## The biaxial strain in the (111) plane at which Ca3In (Fm-3m) reaches a target density

This section records a search for the biaxial strain in the (111) plane that brings the density of Ca3In (Fm-3m) to 3.096 g/cm³, with a tolerance of 0.006 g/cm³. All runs use PBEsol in the unnamed code. Calculations are available only at the following settings: -0.75, 0, +0.75 and +1.5 %.

The first run, at 0 %, gives 3.132 g/cm³.

It is known that stretching a crystal usually lowers its density. With the current value too high, the next run therefore uses +0.75 % and returns 3.092 g/cm³.

This value is acceptable, being within the tolerance, and the search concludes with two runs in all.